The thickness of a film with (10-10) faces at which ZnO (wurtzite) reaches a target band gap

At which thickness of a film with (10-10) faces does the band gap of ZnO (wurtzite) come to 0.857 eV, within 0.020 eV? We determine this with PBE+D3 in Quantum ESPRESSO. Before these calculations, the crystal structures are relaxed with PBE. The available settings are 5.7, 8.5, 11.4 and 14.2 Å, and no others.

The search begins at 11.4 Å, where the result is 0.931 eV. The result exceeds the target, but one run alone does not indicate the direction. A second run at 14.2 Å gives 0.857 eV. The value falls within the tolerance, and the search concludes here.